Goal: among 8 crystals that contain tellurium, find one whose elastic constant C13 is 32.67 GPa within 0.70 GPa. Method: PBE+D3(BJ) calculations in SIESTA, one candidate after another. The following table gives the formation energy of the candidates, taken from earlier calculations.

| candidate | structure | formation energy (eV/atom) |
|---|---|---|
| MgZnCd2Te4 | I-4 | −0.398 |
| Cd2TeSe | P3m1 | −0.341 |
| MgZnHg2Te4 | I-4 | −0.319 |
| MgZn3Te2S2 | P3m1 | −0.675 |
| Ga2TeSe | P-6m2 | −0.430 |
| MgZnCdHgTe4 | I-4 | −0.358 |
| Ga2TeSe | P-3m1 | −0.424 |
| BaLiTeF | P4/nmm | −2.492 |

Earlier results for crystals that contain tellurium show that those with a higher formation energy mostly have a higher elastic constant C13. This rule guides the choice of the next candidate. First, Ga2TeSe (P-3m1) is calculated. The result is an elastic constant C13 of 14.48 GPa. The value is short of the target, so a crystal with a higher formation energy comes next. For MgZnHg2Te4, with −0.319 eV/atom, the result is 35.49 GPa. This is too high, so the next candidate should have a lower formation energy. We take MgZnCdHgTe4, whose formation energy is −0.358 eV/atom. It gives 34.34 GPa. The result is above the target. The next choice is a crystal with a lower formation energy: MgZnCd2Te4, at −0.398 eV/atom. It gives 33.17 GPa. This matches the target of 32.67 GPa within the tolerance, so this crystal is the one we are looking for.